The target is a formation energy of −0.44 eV/atom, within 0.07 eV/atom, among 8 crystals of four elements. The formation energy is obtained for one candidate at a time from PBE calculations in VASP.

Prior to the search, the mean atomic mass of each candidate is known. These values are given below.

| candidate | structure | mean atomic mass (u) |
|---|---|---|
| Y4MgScOs2 | R-3m | 101 |
| ScAlAg2O4 | P-3m1 | 44 |
| AlGa3Sb2As2 | Fmm2 | 79 |
| Y2Sc3InN6 | Pm | 43 |
| LiTiC2O6 | R32 | 17 |
| NaLaZr2O6 | P4/mmm | 44 |
| LaTm4Fe10Si10 | I4/mmm | 66 |
| TiV2Co6Ni3 | R-3m | 57 |

Earlier results for crystals of four elements show that those with a higher mean atomic mass mostly have a higher formation energy. This guides the choice of candidates.

1. A first calculation for Y2Sc3InN6 yields −1.39 eV/atom.
2. As the value falls short of the target, the next candidate is chosen with a higher mean atomic mass. This is LaTm4Fe10Si10 (66 u), which yields −0.66 eV/atom.
3. A straight line through the last two results puts the target at a mean atomic mass of about 73 u. AlGa3Sb2As2 comes nearest among those left, at 79 u. It gives −0.24 eV/atom.

The search ends here without a match. Taken together with the guiding rule, the results so far place the mean atomic mass of the wanted crystal between 66 u and 79 u, yet none of the untried candidates falls in this interval. The closest result, obtained after three runs, was that of AlGa3Sb2As2, at −0.24 eV/atom.